Search among crystals of four elements for a target effective hole mass

Candidates are taken from 11 crystals of four elements and calculated one by one with CP2K at the PBE level, until one has an effective hole mass within 0.08 mₑ of 0.53 mₑ. Table: band gap per candidate, from earlier calculations.

\begin{tabular}{lr}
\hline
candidate & band gap (eV) \\
\hline
Al3InSb2As2 (Fmm2) & 0.4 \\
CsRbSb4S8 (P1) & 1.2 \\
Sc2AlInN4 (I4/mmm) & 0.9 \\
TaInSi2O8 (I-4m2) & 3.5 \\
B6AsP2N3 (P31m) & 0.6 \\
NaLiTa2O6 (R32) & 3.0 \\
TaNbSb2O10 (P1) & 1.7 \\
SrSn2PbO6 (Pmn2\_1) & 1.1 \\
Y3Sc2InN6 (P2/m) & 0.6 \\
Na2TaNbS6 (R3) & 0.9 \\
LaLuAl2O6 (Pm) & 2.1 \\
\hline
\end{tabular}

Earlier results for crystals of four elements show that those with a larger band gap mostly have a larger effective hole mass. This guides the choice of candidates.

Al3InSb2As2 is calculated first. Result: 0.12 mₑ.

This is too low, so a crystal with a larger band gap is next: Sc2AlInN4, with 0.9 eV. It gives 0.49 mₑ.

Search complete: this crystal meets 0.53 mₑ.